### Search for the biaxial strain in the (0001) plane that sets the volume per atom of FeH2O2 (P-3m1)

This section searches for the biaxial strain in the (0001) plane that gives FeH2O2 (P-3m1) a volume per atom of 7.60 Å³, with a tolerance of 0.01 Å³. All runs use LDA+U, as implemented in GPAW 26.7.0. The available settings are limited to -0.8, 0, +0.8 and +1.6 %.

At 0 %, the first run yields 7.68 Å³. Given that stretching a crystal usually gives it more volume and that the present value is too high, the next run uses −0.8 %. Its result is 7.60 Å³. This meets the target of 7.60 Å³ within the tolerance, and no further runs are needed.